# Searching over the biaxial strain in the (100) plane for a wanted mean nearest-neighbour distance of ZnCoSiO4 (Imma)

We vary the biaxial strain in the (100) plane for ZnCoSiO4 (Imma). The goal is a mean nearest-neighbour distance of 1.882 Å, within 0.001 Å. The calculations use PET-OMat-S in UPET. Settings in between cannot be run. The allowed settings are -2, -1, 0, +1 and +2 %.

At 0 %, the first run gives 1.870 Å. The last result was too low. The next step follows from the fact that stretching a crystal usually moves its atoms apart. We therefore try +2 %. The run gives 1.882 Å. The result agrees with 1.882 Å within the tolerance. The search ends after two runs.